# Strain normal to the plane of BaZrO3 (cubic perovskite) as a function of biaxial strain in the (110) plane

The question is which biaxial strain in the (110) plane brings the strain normal to the plane of BaZrO3 (cubic perovskite) to -0.60 %, with a tolerance of 0.10 %. It is answered with PET-OMAD-S calculations in UPET 0.3.1. Only the following settings can be computed: -1.6, -0.8, +0.8 and +1.6 %.

Starting at +1.6 %, the result is -1.07 %. The last result is too low. Given that a crystal that is stretched in a plane usually gets thinner across it, the search moves to -0.8 %. This setting yields 0.56 %. A straight line through the last two runs reaches the target at about +0.91 %. The nearest available setting is +0.8 %, which gives -0.54 %. The result lies close enough to the target of -0.60 %, so no further run is needed.